Searching films that contain magnesium for a given electron affinity

Which of 13 films that contain magnesium has an electron affinity of 2.93 eV, within 0.05 eV? The electron affinity is calculated with HSE06 in VASP 6.6.1, one candidate at a time. The crystal structures were relaxed beforehand with PBE.

We begin from earlier calculations, which give the following band gap for the candidates.

| candidate | crystal structure | film | band gap (eV) |
|---|---|---|---|
| MgTe(110) | zinc blende | 16.1 Å | 3.2 |
| MgSiO3(11-20) | R3c | 9.8 Å | 5.1 |
| Mg6SiGeSn(100) | Imm2 | 4.6 Å | 0.9 |
| MgZn2Te3(11-20) | P3m1 | 8.9 Å | 2.8 |
| MgTe2(111) | Pa-3 | 12.3 Å | 1.4 |
| MgZnSe2(10-10) | P6_3mc | 3.6 Å | 3.5 |
| MgCd2O3(11-20) | P3m1 | 3.5 Å | 3.1 |
| Mg2ZnCdO4(11-20) | R3m | 6.2 Å | 2.5 |
| CaMgAl4Si4(11-20) | – | 8 Å, Mg at the surface | 0.5 |
| MgO(10-10) | P6_3/mmc | 18.3 Å | 4.5 |
| MgSnPb4S6(110) | P2/m | 3.6 Å | 0.8 |
| Mg2SeS(11-20) | P3m1 | 4.1 Å | 3.9 |
| MgAl2N2(11-20) | R-3m | 9.1 Å | 1.5 |

Earlier results for films that contain magnesium show that those with a larger band gap mostly have a smaller electron affinity. This guides the choice.

For the first candidate, MgCd2O3(11-20), the calculation gives 3.44 eV. Since the value is too high, we choose MgO(10-10), whose band gap is larger, at 4.5 eV. Its result is 1.85 eV. The linear estimate from the last two results is a band gap of about 3.5 eV. Of the crystals left, MgZnSe2(10-10), at 3.5 eV, is nearest, and it gives 3.12 eV. A straight line through the last two results puts the target at a band gap of about 3.6 eV. Among the remaining candidates, Mg2SeS(11-20) comes nearest, with 3.9 eV, and gives 2.96 eV. Its value matches the target of 2.93 eV within the tolerance, and the search stops after four runs.